This section finds the biaxial strain in the (001) plane giving Sn4Te3Se (P4/mmm) a mean nearest-neighbour distance of 3.071 Å, within 0.005 Å, using r2SCAN calculations in VASP. No runs are provided outside the set -4.5, -3, -1.5 and 0 %.

A first calculation at 0 % gives 3.095 Å. Value so far: too high. Physically, stretching a crystal usually moves its atoms apart. The search therefore moves to −3 %, with the result 3.038 Å. The last two runs, joined by a straight line, give an estimate of −1.3 %. At −1.5 %, the nearest setting available, the result is 3.069 Å. That lies within the tolerance, so no further runs are made.